# Finding the share of Br replaced by Cl that gives CsPbBr3 (cubic perovskite) a target density

The target here is a density of 4.417 g/cm³ for CsPbBr3 (cubic perovskite), accepted within 0.030 g/cm³. Runs at different values of the share of Br replaced by Cl are calculated with r2SCAN in VASP until one meets it. No run can be made at settings other than 0, 33.3, 66.7 and 100 %.

A first run is made at 100 %. It gives 4.059 g/cm³. With the first run at the edge of the available settings already too low, the search can only continue in one direction. It proceeds to 66.7 %, where the result is 4.254 g/cm³.

A linear estimate from the last two results places the target near 39 %. The next run is therefore at 33.3 %, the closest setting available, and it gives 4.430 g/cm³. This value matches 4.417 g/cm³ within the tolerance, which ends the search.